Screening crystals that contain antimony for a specified mean nearest-neighbour distance

Calculations with r2SCAN+rVV10 in VASP 6.6.1 were used to find, among 12 crystals that contain antimony, one whose mean nearest-neighbour distance is 2.7007 Å, within 0.0200 Å. One candidate was calculated at a time. The candidates are listed below together with their mean atomic mass, known from before.

```json
[
  {"candidate": "Sb2S3", "structure": "R-3m", "mean atomic mass (u)": 67.9},
  {"candidate": "Sb2Se3", "structure": "P-3m1", "mean atomic mass (u)": 96.1},
  {"candidate": "PbSb", "structure": "P4/mmm", "mean atomic mass (u)": 164.5},
  {"candidate": "Sb4Te3Se3", "structure": "P2/m", "mean atomic mass (u)": 110.7},
  {"candidate": "PbBiSbSe4", "structure": "R3m", "mean atomic mass (u)": 122.0},
  {"candidate": "Ge2Sb4Te5Se3", "structure": "R3m", "mean atomic mass (u)": 107.7},
  {"candidate": "GeSb4Te7", "structure": "P-3m1", "mean atomic mass (u)": 121.1},
  {"candidate": "InGe2SbS5", "structure": "P3m1", "mean atomic mass (u)": 60.2},
  {"candidate": "Ge2SnSb2S6", "structure": "R3m", "mean atomic mass (u)": 63.6},
  {"candidate": "AlBSbAs", "structure": "Pmm2", "mean atomic mass (u)": 58.6},
  {"candidate": "Al3SbAs2", "structure": "I-4m2", "mean atomic mass (u)": 58.8},
  {"candidate": "AlGaSbP", "structure": "Pmm2", "mean atomic mass (u)": 62.4}
]
```

The candidates were chosen with the help of earlier results for crystals that contain antimony, in which a higher mean atomic mass mostly goes together with a larger mean nearest-neighbour distance.

A value of 2.9034 Å was obtained for Ge2Sb4Te5Se3, the first candidate.

The result exceeded the target, and Sb2S3, whose mean atomic mass was 67.9 u, was chosen for its lower mean atomic mass. It gave 2.7062 Å.

The tolerance is met, so this is the crystal that was being looked for.